This section determines, by calculation with PBEsol in VASP, the biaxial strain in the (10-10) plane that gives ZnHgSeS (P3m1) a density of 6.839 g/cm³ to within 0.010 g/cm³. At settings other than -4.5, -3, -1.5 and 0 %, no runs could be done.

The search begins at −1.5 %, where the result is 6.645 g/cm³. The current result is too low, and stretching a crystal usually lowers its density. This fixes the side on which the next setting is chosen. At −3 % the calculation gives 6.742 g/cm³. A straight line through the last two runs reaches the target at about −4.5 %. The nearest available setting is −4.5 %, which gives 6.842 g/cm³. The deviation from the target is now within the tolerance, and the search is concluded.